This search concerns Sc2O3 (Pnma) and its density. The target is 4.8 g/cm³, with a tolerance of 0.1 g/cm³. The setting to vary is the share of Sc replaced by Y, and the runs use r2SCAN in the unnamed plane-wave code. Runs can be carried out at 0, 25, 50, 87.5 and 100 % and at no other settings.

A first calculation at 100 % yields 5.9 g/cm³.

With the starting setting at the edge of what is available and its result above the target, the search can only proceed in one direction. It moves to 50 %, where the calculation returns 5.2 g/cm³.

A linear estimate from the last two runs puts the target near 21 %. The closest setting that can be used is 25 %. The run there gives 4.8 g/cm³.

That meets the target of 4.8 g/cm³. No further runs are needed.